The aim is to find, among 12 crystals of space group I-42d, a crystal whose band gap is 3.52 eV, to within 0.10 eV. Candidates are calculated one after the other using r2SCAN+D3(BJ) in VASP 6.6.1. All calculations start from structures that had already been relaxed with PBEsol. For every candidate, the mean atomic mass is known in advance. Here it is:

```
candidate  mean atomic mass (u)
LiGaS2                       35
GaAgSe2                      84
GeS2                         46
GaCuSe2                      73
ZnGeAs2                      72
AgGaS2                       60
SnS2                         61
NaGaS2                       39
CaGeN2                       35
GeSe2                        77
CdCN2                        38
ZnGeP2                       50
```

Earlier results for crystals of space group I-42d show that those with a higher mean atomic mass mostly have a smaller band gap, which helps guide the choice.

Starting with NaGaS2, the calculation gives 3.19 eV.

That is too low, so the next candidate has a lower mean atomic mass: LiGaS2, with 35 u. It gives 3.53 eV.

This is the crystal that was being looked for, so the search ends here.